The target was an in-plane stress of 3.573 GPa, within 0.700 GPa, for Ba2CaMoO6 (Fm-3m), to be reached by choosing the biaxial strain in the (001) plane. The calculations were done with PBE in VASP 6.6.1. Only -3, -1.5, +1.5 and +3 % were available as settings for the runs.

The search began at -3 %, which gave -8.663 GPa.

The last value was too low. The next setting, +1.5 %, was taken from the side indicated by the fact that more stretching needs more tensile stress, and the run gave 3.336 GPa. This met the target within the tolerance. In all, two runs were made.